## The lattice parameter b of GaAlAs2 (Cm) as a function of share of As replaced by P

For GaAlAs2 (Cm), which share of As replaced by P brings the lattice parameter b to 11.914 Å, give or take 0.009 Å? We find out by running GFN1-xTB in tblite 0.8.0. Keep in mind that the runs are limited to 0, 33.3, 50 and 83.3 %.

We start at 0 % and get 12.028 Å. We started at the edge of the range and landed too high. From here the search can only go one way, so we try 33.3 %. This gives 11.962 Å. A linear estimate from the last two points puts the target near 58 %, so we run at 50 %, the closest setting, and get 11.939 Å. The last two runs, joined by a straight line, point to roughly 68 %. We take 83.3 %, the nearest option, which gives 11.894 Å. So the search ends without a match. Between 50 % and 83.3 % the result crosses 11.914 Å, yet both results miss the tolerance. We report 83.3 %, which gives 11.894 Å, as the closest. A linear estimate puts the target at about 69 %.